### Finding the strain along [1-100] under uniaxial stress that gives KNbO3 (R3m) a chosen volume per atom

At which strain along [1-100] under uniaxial stress does the volume per atom of KNbO3 (R3m) reach 13.063 Å³, within 0.008 Å³? We answer this with calculations using TM in VASP. Only the following settings can be used in a run: -1.5, -0.75, 0 and +1.5 %.

We start at -1.5 %. The result is 13.014 Å³.
The next run uses -0.75 % and gives 13.058 Å³. This choice follows from two facts: the value so far is too low, and stretching a crystal usually gives it more volume.
This result is within the tolerance, and the search ends after two runs.